The aim here is to find, among 11 crystals that contain arsenic, one with a volume per atom of 27.366 Å³ to within 0.500 Å³. Each candidate is calculated in turn using MACE-MPA-0 in MACE. The candidates and their known mean atomic mass are as follows.

```
candidate            mean atomic mass (u)
InAs (P4/mmm)                        94.9
Li6BiAs (P4/mmm)                     40.7
Sr3As4 (Fdd2)                        80.4
Ga2InAs2P (P3m1)                     72.5
Al2In3As5 (Imm2)                     77.3
Al2In3Sb3As2 (Imm2)                  91.4
Li4Fe4BiAs3 (P4mm)                   57.1
InCuAsCl (R3m)                       72.2
In4AsP3 (P-43m)                      78.4
Al4As3P (Amm2)                       45.5
GaIn5SbAs5 (Cm)                      95.0
```

Looking at earlier results for crystals that contain arsenic, a higher mean atomic mass usually comes with a larger volume per atom. The search makes use of this.

Starting with InCuAsCl, the calculation gives 25.936 Å³.

That is too low, so we turn to a crystal with a higher mean atomic mass: Al2In3As5, whose mean atomic mass is 77.3 u. It gives 26.935 Å³.

This is the crystal we were looking for, so the search stops here.